A wanted elastic constant C12 among crystals of space group P4/mmm: search notes

Question: which of the 10 crystals of space group P4/mmm has an elastic constant C12 of 117 GPa, within 7 GPa? I calculate the elastic constant C12 with PBEsol in the unnamed code, one candidate at a time. I collect the volume per atom of each candidate from earlier calculations in the table below.

\begin{tabular}{lr}
\hline
candidate & volume per atom (Å³) \\
\hline
SrZn2Ag & 20.7 \\
Y3Zn2Cu & 21.2 \\
ZrHfTi2N4 & 10.6 \\
YGaN2 & 12.4 \\
Re3W & 14.9 \\
Li5MoP2N & 12.3 \\
Ba2ScNbO6 & 13.8 \\
SrCaTe2 & 33.7 \\
Y2Sc5AlN8 & 11.7 \\
SrZrTi2O6 & 11.4 \\
\hline
\end{tabular}

Earlier results for crystals of space group P4/mmm show that those with a larger volume per atom mostly have a lower elastic constant C12. I use this to choose the next candidate. First candidate: SrZn2Ag. Its elastic constant C12 comes out as 45 GPa. Too low, so next a crystal with a smaller volume per atom: YGaN2, at 12.4 Å³. It gives 71 GPa. That is below the target. I move to a smaller volume per atom and take ZrHfTi2N4 (10.6 Å³), which gives 211 GPa. Linear estimate: a volume per atom of about 11.8 Å³. Among the remaining crystals Y2Sc5AlN8 comes closest at 11.7 Å³. It gives 96 GPa. The result is too low. Next is SrZrTi2O6, with a volume per atom of 11.4 Å³, which is smaller. It gives 117 GPa. This is the crystal sought. Search finished after five runs.